# Finding the biaxial strain in the (0001) plane that gives MoTeSe (P-6m2) a chosen minimum direct gap

This search looks for the biaxial strain in the (0001) plane that gives MoTeSe (P-6m2) a minimum direct gap of 1.059 eV. The tolerance is 0.010 eV. Each run uses LDA in CP2K. Only 0, +0.75, +1.5 and +2.25 % can be used. Other settings are not available for runs.

The opening run uses 0 %. It yields 1.132 eV. The first run used the setting at one end of the range. Its value was too high. Only settings on one side remain. The next run uses +0.75 %. It gives 1.057 eV.

This lies within the tolerance. The search took two runs. Interpolation between the runs puts exactly 1.059 eV at about +0.730 %.